Identifying a crystal with a given elastic constant C33 among crystals of four elements

For 9 crystals of four elements, the elastic constant C33 is computed candidate by candidate with PET-OMat-S in UPET 0.3.1 until one reaches 199 GPa within 9 GPa.

The volume per atom of the candidates, known from previous calculations, is listed below.

<table>
<tr><th>candidate</th><th>structure</th><th>volume per atom (Å³)</th></tr>
<tr><td>MnAl2FePt4</td><td>R-3m</td><td>14.7</td></tr>
<tr><td>Zn2CdHgO4</td><td>P3m1</td><td>14.9</td></tr>
<tr><td>W2Mo2Si7Ge</td><td>P4mm</td><td>13.8</td></tr>
<tr><td>ZrHf3CN3</td><td>R3m</td><td>12.0</td></tr>
<tr><td>Fe8Si6GeSn</td><td>R3</td><td>11.9</td></tr>
<tr><td>Ru3Mo3SiGe2</td><td>P-6</td><td>14.7</td></tr>
<tr><td>ZrHfNbN3</td><td>P3m1</td><td>11.6</td></tr>
<tr><td>Hf2CrMoN4</td><td>P4mm</td><td>10.7</td></tr>
<tr><td>Al3Co3CuPt</td><td>P4mm</td><td>12.2</td></tr>
</table>

For crystals of four elements, a lower elastic constant C33 is mostly found together with a larger volume per atom, according to earlier results. Candidates are chosen accordingly.

The search starts with W2Mo2Si7Ge: 445 GPa.

Since the result is too high, the next candidate has a larger volume per atom. MnAl2FePt4, with 14.7 Å³, gives 258 GPa.

The next candidate, Zn2CdHgO4, has a larger volume per atom of 14.9 Å³, chosen because the last result was too high. Its result is 195 GPa.

This crystal meets the criterion. The search ends after three runs.